Which of 8 vanadium-doped crystals that contain oxygen has a change in volume per atom of -2.970 %, within 0.060 %? To find out, the change in volume per atom was calculated for one candidate after another with PBEsol in VASP. Values of the distance to the site's neighbours from earlier calculations are available for all the candidates and are listed in the table.

| candidate | crystal structure | defect | mean distance to neighbours (Å) |
|---|---|---|---|
| W3MoO12 | Pmm2 | V-doped, cell of 32 atoms | 1.8219 |
| ZrTi3O8 | Pm | V-doped, cell of 24 atoms | 1.8605 |
| Zr3SiO8 | P-43m | V-doped, cell of 48 atoms | 1.8256 |
| Zr3HfO8 | Pmm2 | V-doped, cell of 24 atoms | 1.8530 |
| Si2GeO6 | C2 | V-doped, cell of 36 atoms | 1.7761 |
| SrTiO3 | cubic perovskite | V-doped, cell of 40 atoms | 1.9084 |
| Ti2CdSnO6 | R3 | V-doped, cell of 40 atoms | 2.1145 |
| BaSrCr2O6 | Fm-3m | V-doped, cell of 40 atoms | 1.9004 |

Among vanadium-doped crystals that contain oxygen, previous results show that the change in volume per atom is mostly smaller where the distance to the site's neighbours is larger, so the choice was guided by the distance to the site's neighbours.

First, V-doped ZrTi3O8 was calculated, and the result is -0.950 %. As this is too high, a crystal with a larger distance to the site's neighbours was needed, and V-doped SrTiO3, at 1.9084 Å, gives -0.736 %. Contrary to the rule of thumb, V-doped SrTiO3 is further from the target, so other factors besides the distance to the site's neighbours must play a part. The search continues. Since the result is too high, I moved to V-doped Ti2CdSnO6, whose distance to the site's neighbours is larger at 2.1145 Å, and this gives -2.999 %. This is close enough to -2.970 % to meet the tolerance, so this crystal is the one that was wanted.